Which of the crystals of space group Imm2 that contain phosphorus has the wanted band gap

Question: which of 15 crystals of space group Imm2 that contain phosphorus has a band gap of 0.7 eV, within 0.1 eV? The band gap is calculated with LAK in VASP 6.6.1, one candidate at a time. The crystal structures were relaxed beforehand with r2SCAN. Already known for every candidate is its mean atomic mass:

```
candidate,mean atomic mass (u)
Al3Ga2As4P,55
In5As4P,90
Al5SbAs2P2,47
AlGaIn3P5,60
GaIn2SbP2,81
Al3AsPN,33
B3P2N,18
Al3In2As4P,64
Al4GaP5,33
AlIn4As4P,82
B5As2P3,30
In3SbAsP,95
Al3Sb2As4P,66
GaIn4P5,68
AlIn2SbP2,73
```

In earlier results for crystals of space group Imm2 that contain phosphorus, mean atomic masses and band gaps mostly move in opposite directions. A higher mean atomic mass thus suggests a smaller band gap. Al3Ga2As4P is calculated first and gives 2.0 eV. The result is above the target. A higher mean atomic mass is needed, so In5As4P (90 u) comes next and gives 0.7 eV. This crystal meets the target 0.7 eV, and the search ends.